At which pressure does the lattice parameter a of CdSe (wurtzite) reach 4.29 Å, within 0.01 Å? We answer this with r2SCAN calculations in VASP. Our calculations admit no settings other than 0, 2, 4, 6 and 8 GPa.

At 6 GPa, the starting point, the calculation yields 4.21 Å. So far the value is too low. Given that pressure usually shortens the lattice parameters, the search turns to 4 GPa, where the calculation yields 4.25 Å.

The last two runs, joined by a straight line, point to roughly 2.0 GPa. We choose 2 GPa, the nearest available setting, and find 4.29 Å. This lies within the tolerance, and the search ends after three runs.